The target is a density of 6.12 g/cm³ for Ti3MoN2 (Imm2), within 0.01 g/cm³, and the variable to adjust is the biaxial strain in the (001) plane. Each run was a calculation with PBE in the unnamed code. For this part of the report, the only settings that could be modelled were -3, -2, -1 and 0 %.

The first run, at 0 %, gives 5.89 g/cm³. It is known that stretching a crystal usually lowers its density. As the result up to this point was too low, this pointed towards -1 %, which gave 5.96 g/cm³.

A straight line through the last two runs reaches the target at about -3.3 %. The nearest available setting is -3 %, which gives 6.12 g/cm³. This is within the tolerance, so the search ended here.